The aim is to find, among 8 crystals that contain indium, one with a mean nearest-neighbour distance of 2.058 Å to within 0.020 Å. Each candidate was calculated in turn with PBEsol in VASP 6.6.1.

Each candidate's mean atomic mass, already known, is given below.

| candidate | mean atomic mass (u) |
|---|---|
| Ti2InN (P6_3/mmc) | 56.14 |
| YGa2InN4 (P-42m) | 49.90 |
| InBBi2 (R3m) | 135.90 |
| LiInSnO4 (Pmc2_1) | 43.50 |
| Sc2GaInSe6 (P-6m2) | 74.83 |
| Sc2InB2N5 (R-3m) | 29.64 |
| GaIn3SbN3 (Pmm2) | 72.25 |
| AlGa2In3Sb6 (P3m1) | 103.45 |

Earlier results for crystals that contain indium suggest that the mean nearest-neighbour distance is mostly larger where the mean atomic mass is higher, and the search uses this as a guide.

1. We began with InBBi2, which gives 2.533 Å.
2. Too high. A lower mean atomic mass should help, so Sc2GaInSe6 (74.83 u) comes next, giving 2.618 Å.
3. The result for Sc2GaInSe6 moved away from the target, against the rule of thumb, so the mean atomic mass is not all that counts. The search continues. Since the value exceeds the target, the search turns to a crystal with a lower mean atomic mass, namely Sc2InB2N5 (29.64 u). The result is 2.060 Å.

This is the crystal sought, so the search ends here.